This part asks at which strain along [0001] under uniaxial stress the minimum direct gap of GaIn3TeSe3 (P3m1) comes to 1.00 eV, with a tolerance of 0.01 eV. To answer this, calculations were run with HSE06@PBE in GPAW. Before these calculations, the crystal structures were relaxed with PBE+D3(BJ), which is another method. Calculations can only be carried out at the following settings: -2, -1, 0, +1 and +2 %.

The value at 0 %, the first setting tried, is 0.93 eV. This is lower than the target. To see which direction helps, a second run is made at −1 %, with a result of 0.86 eV. From the last two runs, a straight line would reach the target near +1.0 %. Since the nearest available setting is +1 %, the next run uses it and gives 1.00 eV. This result is close enough to the target of 1.00 eV, and the search stops after three runs.